In this example we ask which of 12 crystals that contain lutetium has a minimum direct gap of 4.9 eV, within 0.1 eV. The minimum direct gap is calculated for one candidate at a time, using AM05 in SIESTA 5.4.2. All structures had been relaxed beforehand, using PBE.

The table below gives the mean atomic mass of each candidate, which is known in advance.

```
candidate,mean atomic mass (u)
LaLuO3 (P-3m1),72
LuYAl2O6 (R32),41
LuNbO4 (P2/c),55
LaLuO3 (I4/mcm),72
LaLuAl2O6 (I-42m),46
LaLuAl2O6 (R32),46
LuScAl2O6 (P-3m1),37
LuAl3O6 (R3),35
La2LuYO6 (P3m1),64
LuTaO4 (C2/c),70
LuYO3 (P3m1),62
LuYAl2O6 (P-3m1),41
```

Within crystals that contain lutetium, earlier results show that the minimum direct gap is mostly smaller when the mean atomic mass is higher. This observation guides the choice that follows. To begin with, we calculate LuYAl2O6 (P-3m1) and find a minimum direct gap of 3.8 eV. We are below the target, so we look for a lower mean atomic mass. The choice falls on LuAl3O6, with 35 u, which gives 4.9 eV. Since the value lies within the tolerance, this is the crystal we set out to find. In total the search required two runs.